This section seeks the biaxial strain in the (0001) plane for which WSi2 (P6_222) attains a density of 10.223 g/cm³, allowing a deviation of 0.020 g/cm³. The density is calculated with PBE using VASP. Runs were possible at -3.6, -2.4, -1.2 and 0 % only, and the discussion below is confined to these settings.

Beginning at 0 %, the first run returns 9.754 g/cm³. At -1.2 %, the calculation gives 9.906 g/cm³. This setting was selected because the preceding value was too low and because stretching a crystal usually lowers its density. Linear estimation from the two latest runs suggests a setting of about -3.7 %. The nearest available choice, -3.6 %, is calculated next and yields 10.217 g/cm³. The result agrees with the target of 10.223 g/cm³ to within the tolerance, so no further runs are required.